The task is to find a crystal with an electron mean free path at 300 K of 3.95 nm among 9 crystals that contain magnesium. A result within 0.50 nm counts. We run r2SCAN in the unnamed code, one candidate at a time. The table below lists the Drude plasma energy for each candidate. These values come from earlier calculations.

\begin{tabular}{lr}
\hline
candidate & Drude plasma energy (eV) \\
\hline
MgScAu2 (Heusler) & 6.709 \\
MgZr2Ti (P4/mmm) & 3.508 \\
SrMg2AlIn (I4mm) & 4.847 \\
MgNiSb (half-Heusler) & 5.891 \\
La3MgO (Pm-3m) & 4.361 \\
Mg2Zn (antifluorite) & 7.479 \\
LiMg (P4/mmm) & 7.268 \\
Y3Mg2Sn (P-3m1) & 2.467 \\
Mg2Cd (antifluorite) & 7.255 \\
\hline
\end{tabular}

We can use a trend seen in crystals that contain magnesium. Those with a higher Drude plasma energy mostly have a longer electron mean free path at 300 K.

Candidate one is MgScAu2, with a result of 7.49 nm.

Above the target, so the next candidate should have a lower Drude plasma energy. MgNiSb, at 5.891 eV, gives 13.22 nm.

MgNiSb did not behave as the rule of thumb predicts. Its result lies further from the target. So more than the Drude plasma energy is at play. On to the next step. Since the value exceeds the target, the next candidate should have a lower Drude plasma energy. This is MgZr2Ti, at 3.508 eV, which yields 3.93 nm.

This crystal is the one we were looking for.